**Formation energy of Mg4Zn3O7 (C2/m) as a function of share of Zn replaced by Cd**

At which share of Zn replaced by Cd does the formation energy of Mg4Zn3O7 (C2/m) equal -2.075 eV/atom, within 0.020 eV/atom? The question is answered by SevenNet-l3i5 calculations in SevenNet. The setting can take only the values 0, 33.3, 66.7 and 100 %, and no others are available for calculation.

The initial run is made at 33.3 % and gives -2.021 eV/atom.

Since the value is too high and its dependence on the setting is not yet known, a further run is made at 100 %. It gives -1.902 eV/atom.

A linear estimate from the last two runs places the target near 3 %. The closest available setting is 0 %, which gives -2.105 eV/atom.

Between the adjacent settings 0 % and 33.3 % the calculated value passes the target of -2.075 eV/atom, but neither result is within the tolerance. Interpolating linearly gives an estimated setting of about 12 %. The closest result obtained is that for 0 %, -2.105 eV/atom.